## GaS (P-6m2): band gap against biaxial strain in the (0001) plane

At which biaxial strain in the (0001) plane does the band gap of GaS (P-6m2) reach 2.5 eV, within 0.1 eV? Calculations with G0W0@PBE in VASP 6.6.1 answer this. The geometries used here were relaxed with PBE+D3(BJ) first. Calculations can be done for -1.5, 0, +1.5 and +3 % and for no other setting.

We start at 0 %. The result is 2.3 eV. This lies below the target. A second run at +1.5 % should show which way to go. It yields 2.2 eV. The last step went the wrong way. The next run is at -1.5 %, on the other side. It gives 2.5 eV. This is close enough to the target of 2.5 eV. The search is complete.